Which of 13 crystals of space group P4/mmm has a formation energy of -0.582 eV/atom within 0.090 eV/atom? To answer this, the formation energy was calculated candidate by candidate using MACE-MPA-0 in MACE 0.3.16. The mean nearest-neighbour distance of each candidate, taken from earlier calculations, is listed below.

| candidate | mean nearest-neighbour distance (Å) |
|---|---|
| ScAlGa2O6 | 2.0515 |
| Ba3ZnP2O | 2.5085 |
| HfTiSn2O6 | 2.1454 |
| KMg4As2P | 2.7655 |
| Ca2ScAuO4 | 2.2216 |
| HfMoC2 | 2.2502 |
| Ga3ClO4 | 2.0908 |
| Zn2Cd2SO3 | 2.2207 |
| Ta2CN | 2.2192 |
| K2HgSnBr6 | 3.0600 |
| FeAuPt2 | 2.7905 |
| InCuPt2 | 2.7895 |
| TaWSi2 | 2.5015 |

Within crystals of space group P4/mmm, earlier results link a larger mean nearest-neighbour distance to a higher formation energy in most cases. The candidates were chosen on this basis.

The calculation for Ca2ScAuO4, taken first, yields -2.265 eV/atom. To raise the result, a candidate with a larger mean nearest-neighbour distance was selected: FeAuPt2, with 2.7905 Å. It gives -0.050 eV/atom. A straight line through the last two results puts the target at a mean nearest-neighbour distance of about 2.6539 Å. Of the remaining candidates, KMg4As2P (2.7655 Å) comes nearest and gives -0.618 eV/atom. This crystal meets the criterion, and the search stops here.